At which strain along [010] under uniaxial stress does the mean nearest-neighbour distance of Al5InP6 (Cm) come to 2.373 Å, within 0.001 Å? Calculations with PET-OMAD-S in UPET 0.3.1 answer this. No values are stored for settings other than -3, -2, -1 and 0 %.

At -3 %, the starting run gives 2.364 Å.

So far the result is too low, and stretching a crystal usually moves its atoms apart. This points to -1 % as the next setting. It gives 2.373 Å.

With the target of 2.373 Å met within the tolerance, the search ends.